Biaxial strain in the (001) plane needed for a chosen volume per atom in TaNbRu6 (P4/mmm)

This search finds the biaxial strain in the (001) plane for which the volume per atom of TaNbRu6 (P4/mmm) equals 14.258 Å³ within 0.020 Å³. Calculations: LDA, VASP 6.6.1. The search is limited to -1.6, -0.8, 0, +0.8 and +1.6 %. Runs at other settings are not possible.

We start at 0 %. The result is 14.075 Å³. The current value is too low, and stretching a crystal usually gives it more volume. We therefore try +1.6 % and get 14.266 Å³. The result meets the tolerance. We stop here. An interpolation between runs puts exactly 14.258 Å³ at about +1.533 %.